Zr2AlC (P6_3/mmc): reaching a target mean nearest-neighbour distance by varying the strain along [0001] under uniaxial stress

Target: a mean nearest-neighbour distance of 2.4826 Å for Zr2AlC (P6_3/mmc), within 0.0005 Å. The strain along [0001] under uniaxial stress is varied. Runs use r2SCAN in VASP. Runs are available only at -1, -0.5, 0, +0.5 and +1 %.

The first run is at 0 %. It gives 2.4863 Å. The value is too high, and stretching a crystal usually moves its atoms apart. So -0.5 % comes next. It gives 2.4836 Å. The last step went the right way, but not far enough. The next run is at -1 %, further on. It gives 2.4810 Å. Settings -1 % and -0.5 % bracket the target of 2.4826 Å. Both miss the tolerance. -0.5 % comes closest, with 2.4836 Å. The target would be reached at about -0.69 % on a straight line between them.